Finding a crystal with a chosen Fermi velocity among crystals with the hcp structure

Out of 10 crystals with the hcp structure, I looked for one with a Fermi velocity of 4.1 ×10⁵ m/s, within 0.2 ×10⁵ m/s. Each candidate was calculated in turn using optB88-vdW in CP2K.

Values of the volume per atom from earlier calculations are available for all the candidates and are listed in the table.

```
candidate	volume per atom (Å³)
Zr	23.416
Ta	18.667
Au	17.978
Os	14.254
Ti	17.130
Sc	24.124
Hf	22.375
Ru	13.840
Y	32.167
Re	14.924
```

Among crystals with the hcp structure, previous results show that the Fermi velocity is mostly lower where the volume per atom is larger, so the choice was guided by the volume per atom. For the first candidate, Ru, the Fermi velocity is 6.8 ×10⁵ m/s. Since the result is too high, I moved to Ta, whose volume per atom is larger at 18.667 Å³, and this gives 4.9 ×10⁵ m/s. A linear estimate based on the last two results suggests a volume per atom of about 20.699 Å³. Of the remaining crystals, Hf (22.375 Å³) lies nearest to this, and its result is 4.0 ×10⁵ m/s. As this falls within the tolerance, this crystal is the one sought, and no further crystals were examined.